## A target electron affinity in films with (100) faces that contain oxygen

Out of 12 films with (100) faces that contain oxygen, we want the one with an electron affinity of 2.2 eV, give or take 0.1 eV. Each candidate gets its own PBEsol run in VASP 6.6.1.

We already know the mean nearest-neighbour distance of each candidate from earlier calculations. Here they are.

| candidate | crystal structure | film | mean nearest-neighbour distance (Å) |
|---|---|---|---|
| HfCdAs2O8(100) | I-4m2 | 6.9 Å | 1.792 |
| BaSrZr2O6(100) | I-42m | 8.7 Å | 2.131 |
| SrCu2O3(100) | Cmmm | 7.8 Å | 1.975 |
| CdSeO4(100) | Pmn2_1 | 13.1 Å | 1.759 |
| MgAs2O6(100) | P4_2/mnm | 6.7 Å | 1.804 |
| Sr2HfSnO6(100) | I4/m | 8.5 Å | 2.103 |
| TiO2(100) | I4_1/amd | 3.8 Å | 1.833 |
| SiGeN2O(100) | – | 10 Å, N at the surface | 1.684 |
| HfO2(100) | P4_2/nmc | 12.4 Å | 2.038 |
| Sr2ScVO6(100) | I4/m | 5.5 Å | 1.931 |
| Mg2Si2SeO5(100) | – | 12 Å, Se at the surface | 1.765 |
| Ga3InO6(100) | – | 12 Å, In at the surface | 1.880 |

Earlier results for films with (100) faces that contain oxygen show a pattern. Those with a larger mean nearest-neighbour distance mostly have a smaller electron affinity. We use that to pick the next candidate.

For SrCu2O3(100), the electron affinity is 4.3 eV. That's our starting point. That's above the target. We go for a larger mean nearest-neighbour distance: BaSrZr2O6(100), with 2.131 Å. Result: 2.2 eV. That is within the tolerance of the target. So we have found it, after two runs.